The aim here is to find the biaxial strain in the (0001) plane at which the mean nearest-neighbour distance of TiCoGe (P-62m) reaches 2.478 Å within 0.001 Å, using MACE-MPA-0 calculations in MACE 0.3.16. Runs are available at -0.8, 0, +0.8 and +1.6 % and at no other settings, which means the setting in question can only be one of these.

At 0 %, the first value obtained is 2.467 Å. It is known that stretching a crystal usually moves its atoms apart. With the current value too low, this pointed the search toward +1.6 %, and the run there gave 2.478 Å. Since the value is within the tolerance, the search ends at this run, having used two runs in total.